# Finding a crystal of the required maximum zone-centre phonon frequency without LO shift among crystals of space group P4/mmm

This search goes through 13 crystals of space group P4/mmm one at a time, calculating the maximum zone-centre phonon frequency without LO shift with MACE-MPA-0+D3(BJ) in MACE, until one reaches 870.5 cm⁻¹ within 8.0 cm⁻¹.

Earlier calculations give the following values of mean nearest-neighbour distance for the candidates.

```
candidate   mean nearest-neighbour distance (Å)
ScTa2AgO7                                 2.077
Sr2HfPbO6                                 2.240
NaLaHf2O6                                 2.199
NaLaZr2O6                                 2.228
Ca2InSbO6                                 2.132
Ta2AgBiO7                                 2.113
Na2TaNbO6                                 2.150
KScHf2O6                                  2.172
SrZrAl2O6                                 1.982
ZrTi2Pb3O9                                2.142
Sr3HfTi2O9                                2.130
Ba2SeS                                    3.251
Ba2Ti3SnO9                                2.146
```

As a guide: in earlier results for crystals of space group P4/mmm, a larger mean nearest-neighbour distance usually came with a lower maximum zone-centre phonon frequency without LO shift. The first candidate is Sr2HfPbO6, and its maximum zone-centre phonon frequency without LO shift comes out as 735.8 cm⁻¹. The value falls short, so we pick ScTa2AgO7, with a smaller mean nearest-neighbour distance of 2.077 Å. Result: 875.6 cm⁻¹. This crystal meets the target of 870.5 cm⁻¹, so no further candidates need checking.